The target is a maximum zone-centre phonon frequency without LO shift of 635.0 cm⁻¹, within 20.0 cm⁻¹, and the candidates are 12 crystals of space group P6_3mc. Calculations with PET-OMat-S+D3(BJ) in UPET are run for one of them at a time. Earlier calculations give the volume per atom of each candidate, as listed below.

```
candidate,volume per atom (Å³)
GaInTe2,32.520
ZnS,19.469
TaInC2,15.271
ZnPbTe2,34.090
TiGeC2,12.570
Al3As2P,21.895
In2SbI,40.037
Ga2SeS,23.043
In3As2P,27.560
SnS2,22.668
ZnIn2S4,22.739
NaFeN,12.538
```

Among crystals of space group P6_3mc, a larger volume per atom has mostly gone with a lower maximum zone-centre phonon frequency without LO shift in earlier results. We use this to decide which candidate to try. First we calculate ZnS and obtain 344.5 cm⁻¹. The result falls short of the target. Next comes NaFeN, with a smaller volume per atom of 12.538 Å³, and it gives 632.1 cm⁻¹. So this is the crystal in question, and no further candidates need to be checked.